We wish to determine the share of Nd replaced by La that brings the formation energy of Nd2Zr2O7 (Fd-3m) to -3.626 eV/atom, to within 0.004 eV/atom. The calculations are made in MACE with MACE-MPA-0. Only the settings 0, 25, 50, 75 and 100 % are available for the calculations.

The first run, at 50 %, gives -3.607 eV/atom. The value is above the target, but one run alone does not show which way to move. A second run at 100 % yields -3.643 eV/atom. If we draw a straight line through the last two runs, it meets the target at roughly 76 %. We therefore take the nearest available setting, 75 %, and obtain -3.625 eV/atom. With this result the target is met within the tolerance. In total the search required three runs.

To close this part, the runs are shown once more in a single table, in the order in which they were done.

| share replaced (%) | formation energy (eV/atom) |
|---|---|
| 50 | -3.607 |
| 100 | -3.643 |
| 75 | -3.625 |